The task is to pick, from 12 crystals that contain tungsten, a crystal with a density of states near the Fermi level of 0.36 states/eV per atom within 0.03 states/eV per atom. We calculate the density of states near the Fermi level with PBEsol in CP2K, one candidate at a time. Before these calculations, all structures were relaxed with r2SCAN.

The following table gives the known mean atomic mass for every candidate.

| candidate | mean atomic mass (u) |
|---|---|
| Co4W (I4/m) | 83.91 |
| TaWMo2P4 (Pmm2) | 85.07 |
| NiPtW2 (Pmm2) | 155.36 |
| TaRuW (Amm2) | 155.29 |
| Ta5W3 (Cmm2) | 182.03 |
| HfNbWC3 (P3m1) | 81.88 |
| ZrTa2W2C5 (Imm2) | 88.09 |
| W2GeC (P6_3/mmc) | 113.08 |
| TaWMo3 (Cm) | 130.53 |
| Ta8W (I4/mmm) | 181.27 |
| RuW (Cmmm) | 142.45 |
| W2Si3Ge (Cm) | 87.43 |

The choice is guided by a trend seen in earlier results for crystals that contain tungsten: a higher mean atomic mass mostly comes with a higher density of states near the Fermi level.

The first candidate is RuW, and its density of states near the Fermi level comes out as 0.47 states/eV per atom.

The result is too high. Following the rule of thumb, we pick TaWMo3, which has a lower mean atomic mass of 130.53 u, and obtain 0.47 states/eV per atom.

Since the result is too high, we move to W2GeC, whose mean atomic mass of 113.08 u is lower. Its result is 0.48 states/eV per atom.

The result for W2GeC moved away from the target, against the rule of thumb, so the mean atomic mass is evidently not all that matters. Being above the target, this points to a lower mean atomic mass, so we try ZrTa2W2C5 at 88.09 u. It yields 0.40 states/eV per atom.

The value lies above the target, so the next candidate should have a lower mean atomic mass. We choose Co4W (83.91 u) and obtain 1.19 states/eV per atom.

Here the rule of thumb fails: Co4W lies further from the target, which shows that the mean atomic mass is not the only factor. Since the result is too high, we move to HfNbWC3, whose mean atomic mass of 81.88 u is lower. Its result is 0.34 states/eV per atom.

This is the crystal we wanted, and the search ended after six runs.